In this exercise, we look for the pressure at which KLaSn2O6 (P4/mmm) has a volume per atom of 13.76 Å³, to within 0.04 Å³. The calculations use WC in SIESTA. In this exercise, calculations are limited to 0, 2.5, 5, 7.5 and 10 GPa.

At 5 GPa, the first calculation gives 13.32 Å³. So far the value is too low. Since pressure lowers the volume per atom, the next run uses 0 GPa, which gives 13.75 Å³. This lies within the tolerance of the target, so no further runs are needed.